This part of the data set asks at which strain along [010] under uniaxial stress the volume per atom of WPO5 (Pnma) reaches 14.20 Å³, within 0.01 Å³. The answer comes from calculations with PET-OMAD-S in UPET. Within this data set, results can only be looked up at -1, 0, +1 and +2 %.

A first run is made at -1 %. It gives 14.15 Å³.
At this point the value is too low. The search continues on the side given by the fact that stretching a crystal usually gives it more volume, which leads to +1 % and a result of 14.25 Å³.
From a straight line through the last two points, the target lies at about 0.0 %. The run at 0 %, which is closest to that, gives 14.20 Å³.
The result is within the tolerance, so the search stops here.

Below, the runs described in this section are gathered in one table, kept in the order in which they were made.

| strain (%) | volume per atom (Å³) |
|---|---|
| -1 | 14.15 |
| 1 | 14.25 |
| 0 | 14.20 |